For Cu2HgSnSe4 (I-42m), the share of Se replaced by S is sought at which the band gap equals 0.854 eV within 0.020 eV. The search uses HSE12 as implemented in VASP 6.6.1. Prior to these calculations, all structures had been relaxed using r2SCAN. The available runs are restricted to 0, 25, 50, 75 and 100 %.

Run one is made at 75 % and gives 0.967 eV.

That is too high, but which way to go is not yet known from one run. A trial at 50 % gives 0.862 eV.

The target is reached to within tolerance, and the search ends.